Looking through crystals of three elements for a given maximum zone-centre phonon frequency without LO shift

Among 12 crystals of three elements, which one has a maximum zone-centre phonon frequency without LO shift of 365 cm⁻¹ to within 20 cm⁻¹? We calculate the maximum zone-centre phonon frequency without LO shift with PET-MAD-S 1.6 in UPET 0.3.1, taking one candidate at a time. The following table gives the volume per atom for each candidate. All values come from earlier calculations.

| candidate | volume per atom (Å³) |
|---|---|
| GaAlP2 (R3m) | 20.39 |
| YInN2 (R-3m) | 13.49 |
| TiAl6W (P4/mmm) | 15.11 |
| TaNbAl6 (P-6m2) | 15.71 |
| Ta3VSe10 (Cm) | 29.48 |
| Al6CuIr (P-6m2) | 15.32 |
| Pt2Bi3Sb (R-3) | 25.10 |
| ZrCrO5 (Pm) | 12.21 |
| SrCaPt10 (P6/mmm) | 18.39 |
| RbPbI3 (Cmcm) | 44.39 |
| GaAuTe2 (I-42d) | 30.05 |
| TiWC (P3m1) | 12.45 |

Among crystals of three elements, a larger volume per atom mostly goes with a lower maximum zone-centre phonon frequency without LO shift, as earlier results show. This tells us which candidates to try first.

For Al6CuIr, the first candidate, the calculation yields 411 cm⁻¹. Too high. Following the rule of thumb, we move to a larger volume per atom and calculate SrCaPt10 (18.39 Å³), which gives 253 cm⁻¹. A linear estimate based on the last two points places the target at a volume per atom of roughly 16.21 Å³. We therefore calculate TaNbAl6, whose volume per atom of 15.71 Å³ is closest, and obtain 374 cm⁻¹. The result agrees with the target within the tolerance, so the search ends with this crystal.